## Finding a crystal with a given band gap among crystals that contain phosphorus

We have 11 crystals that contain phosphorus. We look for one with a band gap of 1.68 eV, within 0.20 eV. Each candidate is calculated separately with TPSS, using VASP. All structures were first relaxed. This was done with r2SCAN. We start from the mean atomic mass, which is known for all candidates:

| candidate | structure | mean atomic mass (u) |
|---|---|---|
| Y2MgP2Br2 | R3m | 60.6 |
| Al3AsPN | P3m1 | 33.5 |
| Ga7Sb3P4 | R3m | 69.8 |
| Al2AsP | Ima2 | 40.0 |
| K2BaMgP2O8 | P-3m1 | 30.7 |
| AlP | zinc blende | 29.0 |
| GaInP2 | P4/mmm | 61.6 |
| Ca2As5P | Cm | 60.7 |
| GaIn5BiP5 | Pmm2 | 84.0 |
| MgSiP2O8 | Amm2 | 20.2 |
| GaIn5SbP5 | Pmm2 | 76.7 |

Earlier results for crystals that contain phosphorus show that those with a higher mean atomic mass mostly have a smaller band gap. We use this to choose the next candidate. Start with Al3AsPN. Its band gap is 0.00 eV. This is too low. So we pick a crystal with a lower mean atomic mass: MgSiP2O8, with 20.2 u. It gives 3.81 eV. Fit a straight line to the last two results. The target then lies at a mean atomic mass of roughly 27.6 u. So we take AlP, whose mean atomic mass is 29.0 u. It gives 1.66 eV. The search ends here, since this crystal is the one we looked for.